Using BLYP in SIESTA 5.4.2, we calculate the minimum direct gap of 9 crystals of space group P-3m1 one by one until a value of 5.0 eV, within 0.1 eV, turns up. Structural relaxation was done beforehand, with PBEsol.

The mean atomic mass of each candidate is already known and listed below:

<table>
<tr><th>candidate</th><th>mean atomic mass (u)</th></tr>
<tr><td>SrNb2Sn3O9</td><td>51.6</td></tr>
<tr><td>Mg2SnO4</td><td>33.0</td></tr>
<tr><td>Mg2GeO4</td><td>26.5</td></tr>
<tr><td>SrNb2Pb3O9</td><td>69.3</td></tr>
<tr><td>SrCa3Nb2O9</td><td>35.8</td></tr>
<tr><td>Mg2SiO4</td><td>20.1</td></tr>
<tr><td>Sc2O3</td><td>27.6</td></tr>
<tr><td>Mg2TiO4</td><td>22.9</td></tr>
<tr><td>Ba3SrNb2O9</td><td>55.3</td></tr>
</table>

Among crystals of space group P-3m1, a higher mean atomic mass has mostly gone with a smaller minimum direct gap in earlier results, and this guides which candidate we try.

The calculation for SrNb2Pb3O9, our first candidate, gives a minimum direct gap of 2.6 eV. That's too low, so next is a crystal with a lower mean atomic mass: Sc2O3, at 27.6 u. It gives 3.9 eV. The result is below the target, which points to a crystal with a lower mean atomic mass. For Mg2SiO4, with a mean atomic mass of 20.1 u, the value obtained is 4.9 eV. This crystal meets the target, and the search ends after three runs.